### Screening of crystals of space group R3m by density of states near the Fermi level

To identify which of 10 crystals of space group R3m had a density of states near the Fermi level of 0.159 states/eV per atom within 0.010 states/eV per atom, the candidates were calculated individually with r2SCAN in VASP 6.6.1. The calculations used structures that had previously been relaxed with rev-vdW-DF2. The mean atomic mass of each candidate was already known and is listed in the following table.

```
candidate    mean atomic mass (u)
TiPbTe3                    127.57
NiSe                        68.83
Si3SnPbC3                   55.77
Si3GeSn2C4                  44.23
Hf2Si3Sn2C3                 71.47
Hf2Si3GeC4                  56.19
Si3Sn2Pb2C3                 77.21
Si2SnC                      46.72
GePbSbAs                   119.13
GePb5C4                    115.67
```

The choice of candidates was guided by earlier results for crystals of space group R3m, in which the density of states near the Fermi level was mostly higher where the mean atomic mass was higher.

The first calculation, for Si2SnC, yielded 0.276 states/eV per atom. As the value exceeded the target, the next candidate was Si3GeSn2C4, whose mean atomic mass was lower at 44.23 u. The result was 0.167 states/eV per atom. This crystal matched the target of 0.159 states/eV per atom, and the search ended after two runs.